**A search over crystals of space group P-31m for a chosen formation energy**

Which of 12 crystals of space group P-31m has a formation energy of -1.83 eV/atom, give or take 0.07 eV/atom? To answer this, we calculate the formation energy of one candidate after another, using r2SCAN+D3(BJ) in the unnamed plane-wave code. From earlier calculations we know the mean nearest-neighbour distance of each candidate, and these values are collected in the table that follows.

```json
[
  {"candidate": "ScSiSe3", "mean nearest-neighbour distance (Å)": 2.3656},
  {"candidate": "ScSiTe3", "mean nearest-neighbour distance (Å)": 2.5543},
  {"candidate": "InGeTe3", "mean nearest-neighbour distance (Å)": 2.6276},
  {"candidate": "YSiTe3", "mean nearest-neighbour distance (Å)": 2.5920},
  {"candidate": "HfTi2Se6", "mean nearest-neighbour distance (Å)": 2.5716},
  {"candidate": "Zn2Al7", "mean nearest-neighbour distance (Å)": 2.7798},
  {"candidate": "Ti6NO2", "mean nearest-neighbour distance (Å)": 2.0612},
  {"candidate": "ScSiS3", "mean nearest-neighbour distance (Å)": 2.2340},
  {"candidate": "CaRu2O6", "mean nearest-neighbour distance (Å)": 1.9761},
  {"candidate": "Li2SnF6", "mean nearest-neighbour distance (Å)": 1.9804},
  {"candidate": "GeBiTe3", "mean nearest-neighbour distance (Å)": 2.6689},
  {"candidate": "GaGeTe3", "mean nearest-neighbour distance (Å)": 2.5944}
]
```

For crystals of space group P-31m, earlier results suggest that a larger mean nearest-neighbour distance mostly goes with a higher formation energy. This trend helps us decide which candidate to try next. The first candidate is GeBiTe3, and the calculation gives -0.19 eV/atom. The result lies above the target. Following the rule of thumb, we pick a crystal whose mean nearest-neighbour distance is smaller, namely Ti6NO2 (2.0612 Å), and obtain -1.84 eV/atom. The search among the crystals is complete, since this one meets the target of -1.83 eV/atom.